The question: which of 8 crystals of space group P6_3/mmc has a maximum zone-centre phonon frequency without LO shift of 672.8 cm⁻¹, within 20.0 cm⁻¹? The maximum zone-centre phonon frequency without LO shift is calculated with PET-OMat-S in UPET, for one candidate at a time.

Each candidate's mean nearest-neighbour distance is already known from earlier work. Here they are.

```
candidate  mean nearest-neighbour distance (Å)
InCuO2                                  1.9354
La2Pb                                   3.3729
Al2Re                                   2.5476
GdInPb                                  3.2063
Cu                                      2.5522
Sc2BiP                                  2.7361
NiPdSi                                  2.4256
ScTaC2                                  2.2566
```

We use a rule from earlier results for crystals of space group P6_3/mmc. A larger mean nearest-neighbour distance usually comes with a lower maximum zone-centre phonon frequency without LO shift. This guides the choice.

1. Our first choice is Cu. The calculation gives 246.3 cm⁻¹.
2. Too low. The next candidate should have a smaller mean nearest-neighbour distance. We take InCuO2 (1.9354 Å), which gives 679.1 cm⁻¹.

This is the crystal we were looking for.